Objective: find the pressure at which the density of states near the Fermi level of GaAgTeO (R3m) reaches 0.333 states/eV per atom within 0.004 states/eV per atom. Each run is an r2SCAN calculation in the unnamed plane-wave code. Structural relaxation was performed separately, with LDA. Runs are available only at the following settings: 0, 2, 4 and 8 GPa.

Run 1, at 0 GPa: 0.293 states/eV per atom.

First run: boundary setting, value too low. Consequently only one direction is open. The next run, with 4 GPa, returns 0.332 states/eV per atom.

At 4 GPa, with 0.332 states/eV per atom, the condition is fulfilled, and the search ends after two runs.